With PBEsol in GPAW 26.7.0, the volume per atom of 13 crystals that contain sulfur is calculated in turn to find one within 0.300 Å³ of 18.813 Å³.

The mean atomic mass of each candidate is already known:

```
candidate     structure  mean atomic mass (u)
Li2Ga4CuAgS8       Amm2                 45.04
HgPbSeS            Pmm2                129.71
NbMoS4             Cmmm                 52.85
CoSbTe2S2         P-6m2                 83.34
CrAgSeS             R3m                 67.72
AlCuS2            I-42d                 38.66
Tl4Au6S5           P31m                143.98
CoAsS            Pmn2_1                 55.30
Mg2ZnCdS4            Pm                 44.33
GeBi2S4           I-4m2                 88.40
Ag5PS4Cl2          Amm2                 64.12
CsRbPt3S4          Fmm2                103.54
RbLiS          P6_3/mmc                 41.49
```

Among crystals that contain sulfur, a higher mean atomic mass mostly goes with a larger volume per atom, according to earlier results. The search uses this.

The first result, for CsRbPt3S4, is 25.643 Å³. The value is too high, so NbMoS4 is tried next for its lower mean atomic mass of 52.85 u. It gives 18.805 Å³. After two runs, NbMoS4 reaches the target with 18.805 Å³.